The goal was to identify which of 9 crystals of space group I4/mcm that contain oxygen has a mean nearest-neighbour distance of 2.107 Å to within 0.030 Å. For this purpose, the mean nearest-neighbour distance was calculated with PBE in CP2K, one candidate after another.

As a guide to the search, the table below lists the mean atomic mass of each candidate, which is already known.

```
candidate  mean atomic mass (u)
YAlO3                        33
ScAlO3                       24
CaTiO3                       27
CaIrO3                       56
MgTiO3                       24
SrZrO3                       45
KBa4P3O                      77
KBa4Sb3O                    108
SrSnO3                       51
```

Earlier results for crystals of space group I4/mcm that contain oxygen link a higher mean atomic mass to a larger mean nearest-neighbour distance in most cases, and this tendency served as a guide in choosing among them. The first candidate, ScAlO3, gives a mean nearest-neighbour distance of 1.921 Å. This is below the target, so we turned to a crystal with a higher mean atomic mass, namely SrZrO3 (45 u), which gives 2.219 Å. A straight line through the last two results puts the target at a mean atomic mass of about 37 u. Of those left, YAlO3 comes nearest (33 u), and it gives 1.978 Å. The search does not yield a crystal with the desired properties. On the basis of the results already in hand and the rule that directed the choice of candidates, such a crystal would have a mean atomic mass from 33 u to 45 u, but none of the untried candidates lies in this range. The nearest approach to it came from SrZrO3, with 2.219 Å.